We want the biaxial strain in the (001) plane at which TaWMo2P4 (Pmm2) has an in-plane stress of -3.81 GPa, to within 0.80 GPa. To find it we run r2SCAN in VASP at several settings. The setup allows runs at -1.6, -0.8, +0.8 and +1.6 % and at nothing in between.

A first calculation at -1.6 % yields -7.92 GPa. The current result is too low. It helps to recall that more stretching needs more tensile stress. Following that, we moved to -0.8 %, with a result of -3.89 GPa. This is within the tolerance, and the search is complete after two runs.